We want the volume per atom of In2O3 (R-3c) to equal 11.54 Å³, within 0.20 Å³. The setting we vary is the share of In replaced by Ga. Each run is a PET-OMat-S calculation in UPET. Keep in mind that only a few settings are available. They are 0, 25, 50, 75 and 100 %.

First we try 25 %. We obtain 12.41 Å³. This value is too high. One run does not tell us which way to go. So we make a second run at 50 %, which gives 11.52 Å³. This is within the tolerance. So the search stops here.